### Screening crystals of space group Imm2 for a given minimum direct gap

The goal is a crystal with a minimum direct gap of 1.898 eV. A deviation of up to 0.080 eV is accepted. There are 12 crystals of space group Imm2 to choose from. We calculate them one by one with PBEsol in the unnamed code.

For all candidates, the mean atomic mass is known in advance. It is given below.

| candidate | mean atomic mass (u) |
|---|---|
| AlGaInSb3 | 96 |
| Al2Ga3N5 | 33 |
| Mg4CdSe4S | 56 |
| AlGa2N3 | 35 |
| SrHfAl2O6 | 42 |
| Al2Ga3P5 | 42 |
| Ga2Se3 | 75 |
| HfSiGeSnO8 | 44 |
| Be4CdSe4S | 50 |
| BaSrPb2O6 | 74 |
| Zn2GeO3 | 42 |
| Al2Ga3As5 | 64 |

The choice follows a trend seen in earlier results for crystals of space group Imm2. Those with a higher mean atomic mass mostly have a smaller minimum direct gap.

We start with AlGa2N3. The calculated minimum direct gap is 2.413 eV.

This is too high. So a crystal with a higher mean atomic mass is next: HfSiGeSnO8, with a mean atomic mass of 44 u. It gives 1.944 eV.

This is the crystal that was looked for. The search took two runs.